We have 14 crystals of space group I-4. We look for one with a band gap of 5.053 eV, within 0.200 eV. Each candidate is calculated separately with HSE06, using VASP. Structure relaxation was done earlier, with PBEsol. For every candidate we already know the mean atomic mass. The table gives it.

```
candidate   mean atomic mass (u)
In2CdSe4                   93.99
NaLiGa2Te4                 84.97
Zr2SiGeO8                  34.26
MgAg2SiTe4                 97.32
ScHf2TaO8                  59.24
MgGaInTe4                 102.75
Mg2SiSnAs4                 61.89
ZnAg2SnS4                  66.01
ZrHf2TiO8                  52.01
BaSrHfTiO6                 54.73
BaW2PbO8                   70.02
CuAg2AsSe4                 83.76
ZrHfGeSnO8                 49.09
CdCu2GeTe4                102.82
```

Among crystals of space group I-4, a higher mean atomic mass mostly goes with a smaller band gap. This is known from earlier results, and it guides our choice. Start with MgGaInTe4. Its band gap is 1.961 eV. This is too low. So we pick a crystal with a lower mean atomic mass: BaW2PbO8, with 70.02 u. It gives 4.772 eV. A linear estimate from the last two results gives a mean atomic mass of about 66.75 u. Among the crystals left, ZnAg2SnS4 is nearest, at 66.01 u. There we get 1.586 eV. For ZnAg2SnS4 the value moved the wrong way. The rule of thumb fails here. The mean atomic mass alone does not decide the result. We continue. We are too low. A crystal with a lower mean atomic mass should help. ZrHfGeSnO8 has 49.09 u and gives 5.257 eV. A straight line through the last two results puts the target at a mean atomic mass of about 50.03 u. Of the crystals left, ZrHf2TiO8 comes nearest, with 52.01 u. It gives 5.061 eV. The search ends here, since this crystal is the one we looked for.